Solving for the thickness of a hydrogen-capped film with (110) faces at which SiGe (zinc blende) reaches a target electron affinity

The question is at which thickness of a hydrogen-capped film with (110) faces the electron affinity of SiGe (zinc blende) reaches 3.48 eV. A tolerance of 0.02 eV is allowed. Calculations with PW91+SOC in GPAW 26.7.0 answer it. The geometry of each crystal was first relaxed with PBEsol. We can run the calculation at 5.9, 7.9, 9.8 and 11.8 Å, and at no other setting.

At 11.8 Å, the first run yields 3.54 eV. An extreme setting was tried first. The value there is too high. Only one direction is left open. Setting 7.9 Å is run next. It yields 3.38 eV. Between 7.9 Å and 11.8 Å, the value passes the target. So we run at 9.8 Å. This gives 3.47 eV. This matches the target of 3.48 eV within the tolerance. The search ends after three runs.